At which shear strain between [11-20] and [1-100] does the mean nearest-neighbour distance of SiC (wurtzite) reach 1.862 Å, within 0.001 Å? To answer this I ran calculations with mBEEF in VASP 6.6.1. Please keep in mind that the runs are restricted to 0, +2.25, +4.5 and +6.75 %.

A first run at 0 % gave a value of 1.877 Å. With the extreme setting of the first run giving too high a result, every remaining candidate lay on a single side of it. Of these, +4.5 % was tried next, and the calculation returned 1.862 Å. With this result the target is met within the tolerance, after two runs.